For MgZnO2 (R-3m), the biaxial strain in the (11-20) plane is sought at which the lattice thermal conductivity at 300 K equals 7.8 W/(m K) to within 0.2 W/(m K). The runs are done with PET-OMAD-S in UPET 0.3.1. Runs are available only at -1.5, -0.75, 0, +0.75 and +1.5 %.

The run at 0 % comes first and gives 9.9 W/(m K).

The value is above the target. To find the direction, a second run is made at +1.5 %, giving 7.8 W/(m K).

The target of 7.8 W/(m K) is met within the tolerance, and the search is complete.